This search looks among 13 crystals of the CsCl type for one whose maximum zone-centre phonon frequency without LO shift is 235 cm⁻¹ within 5 cm⁻¹, calculating candidates one by one with LDA in GPAW. The table below gives the mean nearest-neighbour distance of each candidate, taken from earlier calculations.

| candidate | mean nearest-neighbour distance (Å) |
|---|---|
| YRh | 2.905 |
| MnRh | 2.563 |
| NbW | 2.754 |
| NbMo | 2.744 |
| GaRu | 2.572 |
| WMo | 2.701 |
| NiCu | 2.388 |
| ZnNi | 2.428 |
| HfRu | 2.755 |
| SrCd | 3.382 |
| TiPt | 2.698 |
| MnAu | 2.689 |
| LuIr | 2.842 |

Previous results for crystals of the CsCl type suggest that their maximum zone-centre phonon frequency without LO shift mostly falls as the mean nearest-neighbour distance rises, being lower where the mean nearest-neighbour distance is larger. This relation guided which candidates were tried. We begin with GaRu, which gives 226 cm⁻¹. The value falls short of the target, so the next candidate has a smaller mean nearest-neighbour distance. This is MnRh, with 2.563 Å, and it gives 240 cm⁻¹. Its value matches the target of 235 cm⁻¹ within the tolerance, so this crystal is the one the search was looking for.